## A target effective electron mass among crystals that contain aluminium

This search goes through 12 crystals that contain aluminium to find one with an effective electron mass of 0.346 mₑ, within 0.040 mₑ. Candidates are calculated one by one with r2SCAN, using VASP 6.6.1. The following table gives the minimum direct gap of the candidates, taken from earlier calculations.

<table>
<tr><th>candidate</th><th>minimum direct gap (eV)</th></tr>
<tr><td>AlGaB2N4 (R3m)</td><td>4.1</td></tr>
<tr><td>Al2TeS2 (I4_1md)</td><td>3.3</td></tr>
<tr><td>AlHgNO (Pmma)</td><td>2.3</td></tr>
<tr><td>La2ScAlSe6 (Fm-3m)</td><td>1.1</td></tr>
<tr><td>SrHfAl2O6 (R32)</td><td>4.3</td></tr>
<tr><td>La2LuAlO6 (C2/m)</td><td>4.4</td></tr>
<tr><td>YSc2AlN4 (C2/m)</td><td>1.7</td></tr>
<tr><td>KAlSnO4 (P31c)</td><td>3.3</td></tr>
<tr><td>Al2B3As5 (R3m)</td><td>0.8</td></tr>
<tr><td>AlGa4As5 (Cm)</td><td>1.2</td></tr>
<tr><td>HfAlGaMoO8 (Cm)</td><td>2.2</td></tr>
<tr><td>Al2Ga2Sb3As (Pm)</td><td>0.5</td></tr>
</table>

For crystals that contain aluminium, earlier results give a useful rule: when the minimum direct gap is larger, the effective electron mass is mostly larger too. The choice below follows this rule. We start with AlHgNO, which gives 0.581 mₑ. This is too high, so the next candidate should have a smaller minimum direct gap. We take YSc2AlN4, whose minimum direct gap is 1.7 eV. It gives 0.322 mₑ. The result lies within the tolerance around the target, which makes this crystal the answer to the search.